Volume per atom of W3Si4Ge2 (Cm) as a function of biaxial strain in the (100) plane

For W3Si4Ge2 (Cm), which biaxial strain in the (100) plane gives a volume per atom of 14.14 Å³, within 0.03 Å³? Each run is an r2SCAN calculation in VASP. The calculations can be done at 0, +0.75, +1.5 and +2.25 % and at no other setting.

The first run is at 0 %. It gives 13.97 Å³.
Because stretching a crystal usually gives it more volume and the current value is too low, the next setting to try is +1.5 %. This yields 14.32 Å³.
From the last two runs, a straight line puts the target at about +0.73 %. At +0.75 % the value is 14.14 Å³.
That meets the tolerance, and the search stops after three runs.